Which of 10 crystals that contain molybdenum has a Young's modulus of 595.8 GPa, within 10.0 GPa, is determined by calculating the Young's modulus of one candidate at a time with MACE-MPA-0 in MACE 0.3.16. For each candidate, the volume per atom from earlier calculations is given in the following table.

\begin{tabular}{lrr}
\hline
candidate & structure & volume per atom (Å³) \\
\hline
W4MoC5 & Cm & 10.2 \\
WMoSi2Ge2 & Aem2 & 14.4 \\
NbMo & P4/mmm & 16.9 \\
IrMoO5 & Amm2 & 13.6 \\
Hf3MoN2 & Amm2 & 14.7 \\
TaMo7N8 & P3m1 & 10.1 \\
TiCr2Mo3N6 & P-31m & 9.4 \\
MoSn3S8 & R-3m & 23.3 \\
CrNi6Mo & P2\_1/m & 11.6 \\
PdRh7Mo & Imm2 & 14.5 \\
\hline
\end{tabular}

Earlier results show that for crystals that contain molybdenum the Young's modulus is mostly lower when the volume per atom is larger. The choice of candidates follows this trend.

1. MoSn3S8 is calculated first. Its Young's modulus is 54.0 GPa.
2. As the result lies below the target, W4MoC5 is chosen next for its smaller volume per atom of 10.2 Å³. It yields 598.0 GPa.

The result agrees with the target of 595.8 GPa within the tolerance, and this crystal is therefore the one that was sought.